The question was at which biaxial strain in the (001) plane the volume per atom of ZrS3 (P2_1/m) reaches 20.15 Å³, within 0.06 Å³. We answered it with MACE-MPA-0+D3(BJ) calculations in MACE. Only the settings -2, -1, 0, +1 and +2 % were available for the runs.

Starting at +2 %, we obtained 21.33 Å³. Because stretching a crystal usually gives it more volume and the last result was too high, the next setting followed directly: 0 %. Its run gave 20.74 Å³.

Drawing a straight line through the last two results put the target near -2.0 %. The closest setting we could use was -2 %. It gave 20.14 Å³. With that, the target was met and the search was closed.